Candidate search by band gap across crystals that contain gallium

This memo reports a search among 15 crystals that contain gallium for one with a band gap of 0.4 eV, to within 0.1 eV. Candidates are calculated one after another with SCAN using VASP 6.6.1. Relaxation of the crystal structures had been carried out with PBEsol beforehand.

Known values of mean atomic mass for all candidates are given in the following table.

| candidate | structure | mean atomic mass (u) |
|---|---|---|
| Ga4As2PN | Amm2 | 59.2 |
| Ga2In2As3N | Pm | 76.0 |
| GaCd2AgS4 | Pmn2_1 | 66.3 |
| AlGaInSbAs2 | C2 | 80.5 |
| MgGa2In2CdO8 | Cm | 45.3 |
| GaIn3Sb4 | P-43m | 112.7 |
| Y2AlGaO6 | R3 | 37.1 |
| GaAs | zinc blende | 72.3 |
| CaTi2Ga2 | P4/nmm | 55.1 |
| Sc2GaInO6 | P-6m2 | 37.0 |
| Ga2SbAs | P3m1 | 84.0 |
| Al3GaIn3As7 | R3m | 72.8 |
| MgGa2Se2S2 | C2 | 55.1 |
| AlGa2AsP2 | P3m1 | 50.5 |
| Al4Ga4PN7 | Cm | 32.2 |

Earlier results for crystals that contain gallium show that those with a higher mean atomic mass mostly have a smaller band gap. This guides the choice of candidates.

Starting with Y2AlGaO6 gives a band gap of 5.7 eV. With the result too high, the search moves to Ga2SbAs, whose mean atomic mass is 84.0 u, a higher value. It yields 0.0 eV. Drawing a straight line through the last two points places the target near a mean atomic mass of 80.7 u. AlGaInSbAs2 (80.5 u) is nearest among those left and gives 0.4 eV. That matches the target of 0.4 eV, and the search ends after three runs.